For AlIn3Sb2N2 (Cmm2), we look for the pressure that gives a density of 6.257 g/cm³ within 0.010 g/cm³. Each run is a calculation with r2SCAN in VASP 6.6.1. Each run must use one of the following settings: 0, 1, 2 and 3 GPa.

The first run, at 0 GPa, gives 6.016 g/cm³.

Because the current value is too low and pressure raises the density, the setting is moved accordingly. The run at 2 GPa gives 6.180 g/cm³.

From the last two runs, a linear estimate gives about 2.9 GPa. The next run is made at 3 GPa, the setting closest to it, with the result 6.260 g/cm³.

This result lies within the tolerance of the target, and the search ends here.